Our target is a formation energy of -1.8302 eV/atom, within 0.0700 eV/atom, among 11 crystals of space group I4/mmm. The formation energy is calculated one crystal at a time with PBEsol in VASP. For reference, these are the mean nearest-neighbour distances of the candidates from earlier calculations.

| candidate | mean nearest-neighbour distance (Å) |
|---|---|
| Al8CoNiPt2Ru4 | 2.5547 |
| ZrHf2TiN4 | 2.2043 |
| ZrRu2N3 | 2.0858 |
| Na5Li3F8 | 2.1862 |
| Lu2HgO4 | 2.0239 |
| HfAl3 | 2.8059 |
| AlCo2Ni | 2.4877 |
| FeNi2Pd | 2.5473 |
| Al3Cu2 | 2.6029 |
| K2Mg5Sn3 | 3.0796 |
| Sc4AlN5 | 2.1357 |

Earlier results give a guide for crystals of space group I4/mmm: when the mean nearest-neighbour distance is larger, the formation energy is mostly higher as well. Starting with AlCo2Ni, we get -0.2522 eV/atom. Above the target, so we choose Lu2HgO4, whose mean nearest-neighbour distance of 2.0239 Å is smaller, and obtain -1.7983 eV/atom. So this is the crystal we wanted, and the search ends here.